### GaN (zinc blende): setting the volume per atom through the choice of share of N replaced by P

The question is at which share of N replaced by P the volume per atom of GaN (zinc blende) reaches 11.94 Å³, within 0.50 Å³. I approached it with PBE calculations in VASP 6.6.1. Calculations can only be run at the following settings: 0, 25, 62.5, 75 and 100 %.

At 100 %, the calculation gives 20.86 Å³.

An extreme setting was used first, and the value it produced is too high. The remaining options are all on one side, so the next run is at 75 %, with the result 18.29 Å³.

Linearly, the target would be reached at about 13 %. The nearest setting available is 25 %, and it yields 13.83 Å³.

A straight line through the last two runs reaches the target at about 4 %. The nearest available setting is 0 %, which gave 11.77 Å³.

With the result inside the tolerance, the search stops at this point.